### A search over the pressure for a target Fermi velocity of AlNiCu2 (F-43m)

The question is this. At which pressure does the Fermi velocity of AlNiCu2 (F-43m) reach 8.183 ×10⁵ m/s, within 0.007 ×10⁵ m/s? Calculations with PBEsol in the unnamed code will answer it. Only the settings 0, 1.5, 3 and 6 GPa can be computed. Values between them are not available.

The first setting is 1.5 GPa. It gives 8.143 ×10⁵ m/s. The value is too low, but one run gives no direction. A further run at 0 GPa is needed. It yields 8.105 ×10⁵ m/s. Drawing a straight line through the last two points, we expect the target near 3.1 GPa. The run at 3 GPa, the nearest setting, gives 8.179 ×10⁵ m/s. That value falls within the tolerance, and the search stops here.